The net spin moment per atom across crystals that contain chromium: a search for one value

Using PBEsol in Quantum ESPRESSO 7.5, we calculate the net spin moment per atom of 11 crystals that contain chromium one at a time until one reaches 0.871 μB, within 0.040 μB. We already know the mean nearest-neighbour distance of each candidate from previous calculations. The values are as follows.

\begin{tabular}{lrr}
\hline
candidate & structure & mean nearest-neighbour distance (Å) \\
\hline
Cs2CrFeCl6 & C2/m & 2.649 \\
MnCrN2F2 & Cmmm & 1.885 \\
LiCrO2 & C2/m & 2.001 \\
CrRu2WN4 & P3m1 & 2.032 \\
CaLiCrF6 & P-31c & 1.959 \\
MgCrPBr & Pmm2 & 2.440 \\
ZnCr2S4 & spinel & 2.332 \\
Cr3Fe4 & C2/m & 2.383 \\
CrFe3 & P4/mmm & 2.421 \\
CrAuS2 & R-3m & 2.309 \\
HfTi2CrN4 & Pmmm & 2.084 \\
\hline
\end{tabular}

Among crystals that contain chromium, a larger mean nearest-neighbour distance mostly goes with a larger net spin moment per atom, according to earlier results. This guides our next pick.

1. We start with LiCrO2, whose net spin moment per atom comes out at 0.000 μB.
2. That is too low, so we turn to a crystal with a larger mean nearest-neighbour distance: MgCrPBr, with 2.440 Å. It gives 1.000 μB.
3. Joining the last two results with a straight line, we expect the target near a mean nearest-neighbour distance of 2.383 Å. The nearest candidate left is Cr3Fe4, with 2.383 Å. It yields 1.118 μB.
4. Against the rule of thumb, Cr3Fe4 leaves us further from the target, which shows the limits of the mean nearest-neighbour distance as a guide. Since the value lies above the target, we move to a smaller mean nearest-neighbour distance and take CrAuS2, at 2.309 Å. It yields 0.000 μB.
5. A straight line through the last two results puts the target at a mean nearest-neighbour distance of about 2.367 Å. Of the candidates left, ZnCr2S4 comes nearest (2.332 Å), and it gives 0.854 μB.

The result lies within the tolerance of the target, which makes this the crystal we seek.